Adjusting the mean nearest-neighbour distance of Bi2Te2Se (R-3m) by strain along [1-100] under uniaxial stress

Using HSE06+D3 in VASP 6.6.1, we look for the strain along [1-100] under uniaxial stress at which Bi2Te2Se (R-3m) reaches a mean nearest-neighbour distance of 3.0397 Å, allowing a deviation of 0.0005 Å. We cannot choose the setting freely, because runs are possible only at -1.5, -0.75, 0, +0.75 and +1.5 %.

At +1.5 %, the starting point, the result is 3.0424 Å. Our current result is too high. We know from physics that stretching a crystal usually moves its atoms apart. This points to +0.75 % as the next setting, and the calculation gives 3.0412 Å. Drawing a straight line through the last two results, we expect the target near -0.19 %. We run the closest available setting, 0 %, and obtain 3.0400 Å. The result therefore meets the target of 3.0397 Å within the tolerance, and we end the search.